The question to be answered is at which pressure the volume per atom of TaVSe5 (I4mm) reaches 33.82 Å³, within 0.50 Å³. It is answered by calculations with PBEsol in GPAW. It is assumed that runs are possible at 0, 1.5, 3 and 6 GPa and at no other settings.

The first run, at 0 GPa, gives 36.23 Å³. The next setting is fixed by the observation that pressure lowers the volume per atom. As the present value is too high, the run is made at 3 GPa. It gives 33.80 Å³. This value is accepted, as it lies within the tolerance of the target. Interpolation between the calculated points places exactly 33.82 Å³ at roughly 2.98 GPa.